Here the thickness of a hydrogen-capped film with (11-20) faces is varied until the electron affinity of SiGe3 (P3m1) comes to 3.45 eV, allowing 0.02 eV either way. Each run is a PBE calculation in GPAW. Only the following settings can be run: 6, 8, 10 and 12 Å.

At 8 Å the result is 3.34 eV. The value is below the target. With only one point the direction is unknown, so I tried 12 Å next, which gives 3.55 eV.

Going between 8 Å and 12 Å, where the target must lie, the run at 10 Å gives 3.44 eV. That falls within the tolerance around the target, which ends the search.